Our aim is a crystal with a maximum zone-centre phonon frequency without LO shift of 299.5 cm⁻¹, within 8.0 cm⁻¹, among 9 crystals of space group P6_3/mmc that contain phosphorus. We calculate candidates one after the other with PET-OMAD-S in UPET.

The candidates and their volumes per atom, known from earlier calculations, appear in the table.

<table>
<tr><th>candidate</th><th>volume per atom (Å³)</th></tr>
<tr><td>ReP2</td><td>15.179</td></tr>
<tr><td>SrGa2P2</td><td>21.848</td></tr>
<tr><td>SrAl2P2</td><td>22.297</td></tr>
<tr><td>SrLiP</td><td>21.520</td></tr>
<tr><td>KSnP</td><td>30.545</td></tr>
<tr><td>Li2CuP</td><td>13.120</td></tr>
<tr><td>SrAgP</td><td>22.505</td></tr>
<tr><td>WP2</td><td>16.192</td></tr>
<tr><td>SrCuP</td><td>20.074</td></tr>
</table>

The search relies on earlier results for crystals of space group P6_3/mmc that contain phosphorus, in which a larger volume per atom mostly comes with a lower maximum zone-centre phonon frequency without LO shift.

First we calculate SrAl2P2 and obtain 413.2 cm⁻¹. The result is too high, so we move to a crystal with a larger volume per atom: KSnP, with 30.545 Å³. It gives 241.5 cm⁻¹. The result is too low, so we move to a crystal with a smaller volume per atom: SrAgP, with 22.505 Å³. It gives 252.5 cm⁻¹. After three runs, the search stops here. The results point to a volume per atom between 22.297 Å³ and 22.505 Å³ for the wanted crystal, yet no untried candidate lies in that interval. The nearest value comes from SrAgP, with 252.5 cm⁻¹.